Which of these 8 crystals that contain magnesium has a minimum direct gap of 0.94 eV, within 0.05 eV? Each candidate is calculated in turn, with AK13 in VASP. The atomic positions and cells were relaxed with r2SCAN before this step.

The mean atomic mass of each candidate is already known:

\begin{tabular}{lrr}
\hline
candidate & structure & mean atomic mass (u) \\
\hline
MgGeAsP & I2\_12\_12\_1 & 50.71 \\
MgSiAsP & I2\_12\_12\_1 & 39.57 \\
MgCd2O3 & P-3m1 & 49.52 \\
MgZn2O3 & P-3m1 & 33.84 \\
Ca2MgO3 & P-3m1 & 25.41 \\
MgSnAsP & I2\_12\_12\_1 & 62.23 \\
MgPbAsP & I2\_12\_12\_1 & 84.35 \\
Mg3BN3 & P4/mmm & 17.96 \\
\hline
\end{tabular}

The choice rests on earlier results for crystals that contain magnesium. In these, the minimum direct gap mostly falls as the mean atomic mass rises.

MgZn2O3 is calculated first. It gives 2.93 eV.

Since the result is too high, the next candidate has a higher mean atomic mass. This is MgSnAsP, with 62.23 u. Its result: 1.99 eV.

The last result is too high. So a crystal with a higher mean atomic mass is next: MgPbAsP, with 84.35 u. It gives 0.91 eV.

The result is within the tolerance. The search ends with this crystal.